Among 11 crystals of space group P4/mmm that contain palladium, I look for one with a mean nearest-neighbour distance of 2.5018 Å, allowing 0.0100 Å either way. Each candidate is calculated separately with r2SCAN in the unnamed plane-wave code.

I do not need to calculate the mean atomic mass. It is known for all candidates and listed here.

```
candidate  mean atomic mass (u)
Pd4SiGe                    87.7
GaPd5P                     90.4
NiPdSi4                    46.2
Ti2ZnPd                    66.9
Mn4Co3Pd                   62.9
AuPd2Sn                   132.1
Cs2PdBr4                   98.8
Mn2PdIr                   102.1
FePd                       81.1
In2Pd                     112.0
Mg2AgPd                    65.7
```

Among crystals of space group P4/mmm that contain palladium, a higher mean atomic mass mostly goes with a larger mean nearest-neighbour distance, as earlier results show. This tells me which candidate to try.

First I calculate Cs2PdBr4, which gives 2.8192 Å. Too high, so the next candidate should have a lower mean atomic mass. I pick NiPdSi4, with 46.2 u, which gives 2.3759 Å. The linear estimate from the last two results is a mean atomic mass of about 61.1 u. Among the remaining crystals, Mn4Co3Pd with 62.9 u is nearest, and its result is 2.5040 Å. With this crystal I have found the one with 2.5018 Å, after three runs in all.